Here is how I found the pressure at which AlCuIr (C2/m) has a density of 12.08 g/cm³, to within 0.02 g/cm³. All runs were done with r2SCAN in VASP 6.6.1. Bear in mind that the calculations can be set up at 0, 2, 4 and 8 GPa and at no other settings.

My starting point was 0 GPa, and the result there was 11.85 g/cm³. The value so far was too low, and since pressure raises the density, the next setting had to lie on the side that corrects this. I chose 4 GPa, which gave 12.08 g/cm³. Since this lies within the tolerance, the search was complete after two runs.